Here the search runs over 12 crystals of space group I4mm. The aim is a density of 3.07 g/cm³, within 0.30 g/cm³, and each candidate is calculated separately with PET-OMat-S in UPET. For every candidate the mean atomic mass is already known, and the table below lists it.

```
candidate     mean atomic mass (u)
AlNiAg                          65
LaIrGe3                        110
Sc2AlGa2N5                      33
HfMoS5                          62
Ni2Pt2SiGe3                     94
KNaNiF4                         28
Nb2V2Si4As3P                    55
NbVWSi6                         55
Al3NiW                          65
AlWAs                           95
Pt6SbAs                        171
TiTaWC3                         75
```

Among crystals of space group I4mm, a higher mean atomic mass has mostly gone together with a higher density in earlier results, and the search makes use of this.

The search starts with AlWAs. Its density is 10.32 g/cm³.

To bring the value down, we move to a lower mean atomic mass and take KNaNiF4, at 28 u. The calculation gives 3.21 g/cm³.

With this, the crystal that matches the target of 3.07 g/cm³ has been found.